This section shows how to search a set of 9 crystals of space group I-4 for an elastic constant C12 of 95.87 GPa, within 5.00 GPa. The elastic constant C12 of each candidate is calculated in turn with MACE-MPA-0 in MACE.

Earlier calculations have already given the volume per atom of every candidate. These values are collected in the following table.

```json
[
  {"candidate": "HfSnS4", "volume per atom (Å³)": 32.16},
  {"candidate": "ScHf2TaO8", "volume per atom (Å³)": 11.18},
  {"candidate": "Zr2HfNbO8", "volume per atom (Å³)": 11.51},
  {"candidate": "YHf2TaO8", "volume per atom (Å³)": 11.86},
  {"candidate": "HfZn4SiO8", "volume per atom (Å³)": 12.92},
  {"candidate": "LiCdPO4", "volume per atom (Å³)": 13.82},
  {"candidate": "TiAlAgTe4", "volume per atom (Å³)": 33.97},
  {"candidate": "GaCuBSe4", "volume per atom (Å³)": 21.04},
  {"candidate": "LaHf2TaO8", "volume per atom (Å³)": 12.57}
]
```

Within crystals of space group I-4, earlier results show that the elastic constant C12 is mostly lower when the volume per atom is larger. This observation guides the choice that follows. The first candidate is LiCdPO4, with a calculated elastic constant C12 of 38.78 GPa. Because this is too low, the next run is for ScHf2TaO8, a crystal with a smaller volume per atom (11.18 Å³). It yields 132.22 GPa. A straight line through the last two results places the target at a volume per atom of about 12.21 Å³. Of the remaining candidates, YHf2TaO8 comes nearest, with 11.86 Å³, and it gives 105.60 GPa. The result lies above the target. We therefore turn to HfZn4SiO8, which has a larger volume per atom of 12.92 Å³, and obtain 94.05 GPa. With this result we have found the crystal we were looking for, and no further candidates need to be examined.